Dependence of the volume per atom of Cu5AuSn6 (P-3m1) on pressure

This section determines the pressure required for Cu5AuSn6 (P-3m1) to reach a volume per atom of 18.39 Å³ within 0.07 Å³. All runs were performed in VASP at the PBEsol level. Calculations are available only at 0, 2, 4 and 8 GPa.

The search was started at 0 GPa, where a value of 18.99 Å³ was obtained. It is known that pressure lowers the volume per atom. Because the current value is too high, 4 GPa was chosen next, and it yielded 18.25 Å³. With the target between the values at 0 GPa and 4 GPa, an intermediate setting of 2 GPa was chosen. This yielded 18.59 Å³. Neither 2 GPa nor 4 GPa gives a result within the tolerance of the target, although 18.39 Å³ lies between the two. No further settings are available between them. The best result is 18.25 Å³, obtained with 4 GPa, and the target corresponds to about 3.2 GPa on a straight line between the two results.